Finding a crystal with a chosen mean nearest-neighbour distance among crystals of space group P4/mmm

This section searches 10 crystals of space group P4/mmm for one with a mean nearest-neighbour distance of 2.300 Å. A deviation of 0.020 Å is allowed. Each candidate is calculated separately with PET-OMat-S in UPET.

The mean atomic mass does not need to be calculated. The table lists it for every candidate.

\begin{tabular}{lr}
\hline
candidate & mean atomic mass (u) \\
\hline
Al3Cu2Ir & 66.7 \\
TiAlCu2 & 50.5 \\
Co5NiRu2 & 69.4 \\
CuAgCl2 & 60.6 \\
TaInSn2O6 & 62.9 \\
Al4Ni5Cu & 46.5 \\
K2NbBiO6 & 47.6 \\
K2TiMoO6 & 31.8 \\
Pb4Te3Se & 161.3 \\
AlCu3 & 54.4 \\
\hline
\end{tabular}

We use a trend to guide the search. For crystals of space group P4/mmm, earlier results link a higher mean atomic mass to a larger mean nearest-neighbour distance in most cases.

The search begins with K2TiMoO6. Its mean nearest-neighbour distance is 2.095 Å. Since the value is too low, the search moves to a higher mean atomic mass. The next candidate is AlCu3, with 54.4 u. It gives 2.599 Å. A linear estimate from the last two results gives a mean atomic mass of about 41.0 u. The closest remaining candidate is Al4Ni5Cu, at 46.5 u. Its result is 2.479 Å. After three runs, no matching crystal was found. The search rule and the earlier results set the expected mean atomic mass between 31.8 u and 46.5 u. However, no untried candidate has a mean atomic mass in this interval. The nearest result belongs to Al4Ni5Cu, with a value of 2.479 Å.